**Picking a crystal by its elastic constant C11: a look at crystals of space group F-43m**

Out of 11 crystals of space group F-43m, which one comes to an elastic constant C11 of 47.33 GPa, within 10.00 GPa? We check the candidates one after another with PET-OMAD-S in UPET. We can start from earlier results, which give the following values of mean nearest-neighbour distance for the candidates.

\begin{tabular}{lr}
\hline
candidate & mean nearest-neighbour distance (Å) \\
\hline
Si7SnC8 & 1.903 \\
HfSn5N8 & 2.113 \\
TiNbMo2 & 2.736 \\
MoTeS & 2.513 \\
TiSn5N8 & 2.067 \\
LiGaAuPt & 2.683 \\
NbV4Mo & 2.611 \\
MgCuPdSn & 2.751 \\
ZrSn5N8 & 2.120 \\
MgIn4CdTe8 & 2.851 \\
Li2TlCd & 2.918 \\
\hline
\end{tabular}

For crystals of space group F-43m, earlier results show that mean nearest-neighbour distance and elastic constant C11 tend to move in opposite directions: a larger mean nearest-neighbour distance mostly means a lower elastic constant C11. We use this to pick the next candidate.

1. The first candidate is MgCuPdSn, with an elastic constant C11 of 114.56 GPa.
2. The value lies above the target. A crystal with a larger mean nearest-neighbour distance should help, so Li2TlCd (2.918 Å) is next, giving 43.48 GPa.

This crystal fits the target of 47.33 GPa, and the search ends here.